The task is to find the biaxial strain in the (11-20) plane at which HfSi2N4 (R3m) has a mean nearest-neighbour distance of 1.8564 Å, within 0.0005 Å. The runs use MACE-MPA-0 in MACE. At settings other than -3, -2, -1 and 0 %, no runs are possible.

The first run, at -3 %, gives 1.8500 Å. Known from physics: stretching a crystal usually moves its atoms apart. With the current value too low, the search moves to -2 % and obtains 1.8563 Å. Since this lies within the tolerance of the target value, no further runs are needed.